Matching a target net spin moment per atom within films that contain manganese

Calculations with PBEsol in the unnamed code are used, one candidate at a time, to find which of 15 films that contain manganese reaches a net spin moment per atom of 1.83 μB, allowing 0.06 μB.

Earlier calculations have already provided the density of states near the Fermi level of every candidate, summarised in the table that follows.

| candidate | crystal structure | film | DOS within 0.2 eV of the Fermi level (states/eV per atom) |
|---|---|---|---|
| YMnAl(100) | P4/nmm | 8.4 Å | 0.9 |
| BaMn2P2(101) | I4/mmm | 3.6 Å | 0.9 |
| MnFe2Ni3B6(010) | – | 9 Å, Mn at the surface | 0.4 |
| MnRhSb(110) | half-Heusler | 6.4 Å | 1.0 |
| Mn4AsP3(100) | – | 10 Å, As at the surface | 0.8 |
| MnFeB2(100) | Pmn2_1 | 4.4 Å | 0.6 |
| MnSi(001) | P2_13 | 8.9 Å | 0.6 |
| Mn2ZnS3(001) | Immm | 16.0 Å | 0.4 |
| Mn2Fe3(010) | Fmmm | 7.8 Å | 1.4 |
| Mn4Fe9Co2(001) | – | 13 Å, Co at the surface | 1.2 |
| MnAl2Co(110) | P4/mmm | 7.9 Å | 0.8 |
| Ti3Mn3Rh3Ge2Sn(110) | – | 13 Å, Sn at the surface | 0.6 |
| MnCoNiPd(110) | Pmm2 | 8.5 Å | 1.0 |
| LaMnAs(100) | P4/nmm | 8.0 Å | 0.9 |
| Mn2Fe2Co(110) | C2/m | 11.1 Å | 1.4 |

The choice is guided by earlier results for films that contain manganese, in which the density of states near the Fermi level and the net spin moment per atom mostly rise together.

The search opens with Mn2ZnS3(001), for which the result is 1.45 μB. That is too low, so a crystal with a higher density of states near the Fermi level is chosen next: MnFeB2(100), whose density of states near the Fermi level is 0.6 states/eV per atom. It gives 0.85 μB. The rule of thumb fails for MnFeB2(100), whose result lies further from the target than before. Evidently the density of states near the Fermi level is not the only factor, and the search proceeds. To bring the result up, a crystal with a higher density of states near the Fermi level is needed, and Mn4Fe9Co2(001), with a density of states near the Fermi level of 1.2 states/eV per atom, gives 1.83 μB. The result lies within the allowed deviation from the target, and this crystal ends the search.